### Selecting a crystal by mean nearest-neighbour distance from among crystals that contain aluminium

This workflow searches 11 crystals that contain aluminium for a mean nearest-neighbour distance of 2.693 Å, accepting results within 0.020 Å. Each candidate is calculated in turn with r2SCAN in the unnamed plane-wave code.

For all candidates, the mean atomic mass is available in advance:

```
candidate          mean atomic mass (u)
Sc4AlGaN6 (C2/m)                     30
La3AlO (Pm-3m)                       92
AlRu3W2 (P4/mmm)                    116
ScAlInN3 (P3m1)                      38
Al3Cu (I4/mmm)                       36
AlGa3In2P6 (P3m1)                    54
Al6Sb3As2P (P31m)                    59
YAlPt2P (P4/nmm)                    107
Al2Ga2As3P (Fmm2)                    56
NbAl2Pt (I-4m2)                      85
Al2HgS4 (P-42m)                      55
```

Earlier results for crystals that contain aluminium show that those with a higher mean atomic mass mostly have a larger mean nearest-neighbour distance, and this guides the choice of the next candidate. For the first candidate, AlGa3In2P6, the result is 2.389 Å. The result lies below the target. We therefore move to a higher mean atomic mass and try La3AlO (92 u), which gives 2.728 Å. From the last two results, a linear estimate places the target at about 88 u in mean atomic mass. Among those left, NbAl2Pt is nearest, with 85 u, and returns 2.701 Å. This crystal meets the target of 2.693 Å, which concludes the search after three runs.